**Tuning the mean nearest-neighbour distance of AlGa3InSb5 (Pm) by strain along [001] under uniaxial stress**

This search determines the strain along [001] under uniaxial stress that brings the mean nearest-neighbour distance of AlGa3InSb5 (Pm) to 2.675 Å, within 0.001 Å. Calculations use PBEsol and are performed in VASP 6.6.1. Runs are available only at the following settings: 0, +1, +2 and +3 %.

First run: setting 0 %, result 2.665 Å. The current result is too low. It is known that stretching a crystal usually moves its atoms apart. Accordingly, +1 % is chosen next. Result: 2.675 Å. This meets the target within the tolerance, which concludes the search.